### Crystals that contain carbon: search by shear modulus

Target: shear modulus = 81.4 GPa ± 5.0 GPa. Candidates: 9 crystals that contain carbon. Method: PET-MAD-S 1.6 in UPET, one candidate per run. For each candidate, the formation energy is available from earlier calculations. The values are these:

| candidate | structure | formation energy (eV/atom) |
|---|---|---|
| TaNb2W3C5 | Cm | −0.31 |
| Hf2SiC | Pmn2_1 | −0.61 |
| HfTa2NbC4 | I4/mmm | −0.83 |
| Si2Ge2PbC | P3m1 | 0.35 |
| GePb5C2 | R3m | 0.79 |
| Ti8CN3 | P2/m | −1.32 |
| Si4GeC5 | Cm | −0.20 |
| MgZn2C3N6 | C2/m | −0.38 |
| Si5Ge2C3 | I-4m2 | 0.18 |

In earlier results for crystals that contain carbon, the shear modulus mostly falls as the formation energy rises: a higher formation energy goes with a lower shear modulus. The candidates are chosen accordingly. The first candidate is Si4GeC5, with a shear modulus of 170.9 GPa. The value is above the target, which calls for a higher formation energy. GePb5C2, at 0.79 eV/atom, gives 6.7 GPa. From a straight line through the two latest results, the formation energy sought is about 0.34 eV/atom, so Si2Ge2PbC, whose formation energy of 0.35 eV/atom is nearest among those remaining, is calculated next. It gives 46.8 GPa. A straight line through the last two results puts the target at a formation energy of about −0.03 eV/atom. Of the crystals left, Si5Ge2C3 comes nearest, with 0.18 eV/atom, and gives 83.9 GPa. This is the crystal sought. The search is complete after four runs.